### Adjusting the pressure to set the basal-plane product of resistivity and mean free path of HfTe2 (CdI2 type)

We seek the pressure at which HfTe2 (CdI2 type) has a basal-plane product of resistivity and mean free path of 17.784 ×10⁻¹⁶ Ω m², to within 0.500 ×10⁻¹⁶ Ω m², and determine it with PBE+D3(BJ) calculations in GPAW 26.7.0. For this question the available settings are 0, 2, 4, 6 and 8 GPa, and the answer must be drawn from among them.

A first calculation at 0 GPa yields 25.283 ×10⁻¹⁶ Ω m². A value that is too high at the very edge of the range leaves only one side to search. Of the settings on that side, 2 GPa comes next. It gives 20.749 ×10⁻¹⁶ Ω m². By a linear estimate from the two latest runs the target lies at about 3.3 GPa, so the next run is made at 4 GPa, the nearest setting available. It gives 18.130 ×10⁻¹⁶ Ω m². That is within the tolerance, and the search stops here.